## Choosing the share of Ga replaced by In that gives AlGa2Sb2As (Cm) a wanted lattice parameter a

We look for the share of Ga replaced by In at which AlGa2Sb2As (Cm) has a lattice parameter a of 16.165 Å. A deviation of up to 0.030 Å is accepted. The calculations use PBE in CP2K 2026.2. The only settings that can be computed are 0, 25, 50, 75 and 100 %.

A first calculation at 75 % yields 16.505 Å.

This is too high. With one run, the right direction is unknown. The second run uses 25 %. Its result is 16.154 Å.

That meets the target of 16.165 Å. No further runs are needed.

By interpolation, the setting for exactly 16.165 Å is about 26.6 %.